Searching silver-doped crystals for a target change in volume per atom

The goal is a change in volume per atom of -2.3 %, within 0.2 %, among 16 silver-doped crystals. Each candidate is calculated in turn, using r2SCAN in VASP. Known values of the distance to the site's neighbours, taken from earlier calculations, are given for all candidates in the table.

```
candidate,crystal structure,defect,mean distance to neighbours (Å)
PdPtSi,half-Heusler,"Ag-doped, cell of 24 atoms",2.530
Co3NiSi8,Pm-3m,"Ag-doped, cell of 48 atoms",2.504
PtIr,R-3m,"Ag-doped, cell of 32 atoms",2.776
ZnMoO4,P2/c,"Ag-doped, cell of 24 atoms",2.217
MgAl2C2,P-3m1,"Ag-doped, cell of 45 atoms",2.685
SrCl2,fluorite,"Ag-doped, cell of 24 atoms",2.935
Ni2Ir3RuSi3,P3m1,"Ag-doped, cell of 36 atoms",2.689
SiC,P6_3mc,"Ag-doped, cell of 32 atoms",2.136
Mg2Zn3O5,R3m,"Ag-doped, cell of 30 atoms",2.211
MgMoO4,P2/c,"Ag-doped, cell of 24 atoms",2.211
LiBeCuIr,F-43m,"Ag-doped, cell of 32 atoms",2.459
Mg4ZnO5,C2/m,"Ag-doped, cell of 30 atoms",2.251
Na3BiO4,P2/c,"Ag-doped, cell of 32 atoms",2.457
HfCu2Te3,C2/m,"Ag-doped, cell of 24 atoms",2.859
Be2GaCuSe4,I-42m,"Ag-doped, cell of 32 atoms",2.545
CdSnP2,I-42d,"Ag-doped, cell of 32 atoms",2.492
```

Earlier results for silver-doped crystals show that those with a larger distance to the site's neighbours mostly have a smaller change in volume per atom. This guides the choice of candidates.

The first candidate is Ag-doped MgAl2C2, with a change in volume per atom of 1.0 %. The value lies above the target. Next is Ag-doped SrCl2, whose distance to the site's neighbours of 2.935 Å is larger, and it gives -2.3 %. With this result, the crystal that was looked for is found after two runs.